Question: which biaxial strain in the (0001) plane brings the static permittivity of Zn2SeS (P3m1) to 9.48, within 0.04? Method: PBEsol in VASP 6.6.1. The settings that can be computed are -2.4, -1.2, 0, +1.2 and +2.4 %.

Starting at 0 % gives a value of 9.67. The value lies above the target. A second point is needed. At -2.4 %, the result is 9.35.

A straight line through the last two runs reaches the target at about -1.4 %. The nearest available setting is -1.2 %. It gives 9.49. This lies close enough to the target of 9.48. The search stops after three runs.